## Which of the crystals of three elements reaches the wanted density

Calculations with rVV10 in the unnamed code are used to find which of 11 crystals of three elements has a density of 3.13 g/cm³. Candidates are taken one by one, and a deviation of up to 0.20 g/cm³ is accepted.

The mean atomic mass is already known for every candidate:

| candidate | structure | mean atomic mass (u) |
|---|---|---|
| H3C4S | P2_1/c | 10.39 |
| As4SeS | P-3m1 | 68.45 |
| H8C9S | P2_1/c | 8.23 |
| TaWS4 | R3m | 82.17 |
| Hf4Te7S | P3m1 | 136.60 |
| ZrSn3Se8 | P2/m | 89.93 |
| AlNiCu | Imma | 49.74 |
| ZrSi3S8 | P-3m1 | 36.00 |
| H8SeC9 | P2_1/c | 10.84 |
| ZrSi3S8 | C2/m | 36.00 |
| Sb4SeS | P-3m1 | 99.68 |

For crystals of three elements, earlier results show that the density is mostly higher where the mean atomic mass is higher. This helps in choosing which candidate to try.

AlNiCu is calculated first. The result is 6.41 g/cm³.

Since the value is too high, H3C4S is chosen next for its lower mean atomic mass, 10.39 u. It gives 1.51 g/cm³.

By a linear estimate from the last two results, the target lies near a mean atomic mass of 23.40 u. The closest candidate left is H8SeC9 (10.84 u). It gives 1.76 g/cm³.

That is too low, so the next candidate has a higher mean atomic mass: ZrSi3S8 (P-3m1), with 36.00 u. It gives 3.01 g/cm³.

That matches the target of 3.13 g/cm³, so this is the crystal sought. The search stops here.